### Finding the right strain along [0001] under uniaxial stress for the uniaxial stress of Zn2SeS (P3m1)

The aim was a uniaxial stress of -1.14 GPa for Zn2SeS (P3m1), within 0.10 GPa, by adjusting the strain along [0001] under uniaxial stress. All runs were PBEsol calculations in VASP 6.6.1. I should mention that I'm limited to -1, -0.5, +0.5 and +1 %, and runs at any other setting aren't possible.

I started at +0.5 %, which gave 0.57 GPa. So far the value had come out too high. As more stretching needs more tensile stress, the sensible next step was -1 %, and that run gave -1.09 GPa. That falls within the tolerance, so no further runs were needed.